Which biaxial strain in the (001) plane gives ZrRu (CsCl type) a basal-plane Drude plasma energy of 4.773 eV, within 0.040 eV? To find out, we calculate the basal-plane Drude plasma energy with PBEsol in VASP at several settings. The choice is restricted to -3, -1.5, +1.5 and +3 %, since these are the only settings at which a run can be made.

At +3 %, the starting point, the result is 4.623 eV. An extreme setting was used first, and it produced a value below what we want. The search can only go one way from there. The next run, with −1.5 %, gives 5.186 eV. Drawing a straight line through the last two results, we expect the target at roughly +1.8 %. We run at +1.5 %, the closest available setting, and obtain 4.770 eV. This is within the tolerance, and the search ends here after three runs.